The question addressed was which of 14 crystals of space group Pmmm would have an effective electron mass of 0.14 mₑ with a tolerance of 0.03 mₑ. Calculations with PBE in GPAW were performed on one candidate at a time.

Values of the band gap for each candidate were available from earlier calculations and are listed in the following table.

\begin{tabular}{lr}
\hline
candidate & band gap (eV) \\
\hline
TiSi2SnO8 & 1.582 \\
Cs2SnPbICl5 & 1.176 \\
GeSnO4 & 0.406 \\
Zr3HfO8 & 3.333 \\
CsGeI2Cl & 1.834 \\
CsKPdBr4 & 1.257 \\
Rb2Sr2I3Cl3 & 3.562 \\
HfGe3F10 & 2.745 \\
ZrGeO4 & 0.819 \\
HfSiO4 & 1.640 \\
CaMgSO & 0.524 \\
Cs2Pb2I3Cl3 & 1.302 \\
Cs2Sn2Br3Cl3 & 0.610 \\
Mg3HgF8 & 2.902 \\
\hline
\end{tabular}

The choice of candidates was guided by earlier results for crystals of space group Pmmm, in which the effective electron mass was mostly larger where the band gap was larger.

The search began with ZrGeO4, which gave an effective electron mass of 0.26 mₑ.

Being too high, the result led to the choice of GeSnO4, a crystal with a smaller band gap of 0.406 eV, which yielded 0.16 mₑ.

The search concluded with GeSnO4, whose value of 0.16 mₑ met the target.